# Target electron affinity of MgSiN2 (Pna2_1): search over thickness of a film with (010) faces

Runs with HSE06@PBE in GPAW determine at which thickness of a film with (010) faces the electron affinity of MgSiN2 (Pna2_1) comes to 2.02 eV, within 0.01 eV. Structures were relaxed beforehand with r2SCAN. Calculations can be run at 6.5, 9.7, 12.9 and 16.2 Å only.

The first run, at 12.9 Å, gives 2.05 eV. Too high. With one run the direction is unknown, so a second run is made at 9.7 Å: 2.13 eV.

That step went the wrong way. Reversing to 16.2 Å gives 2.02 eV. The result is within the tolerance, and the search stops.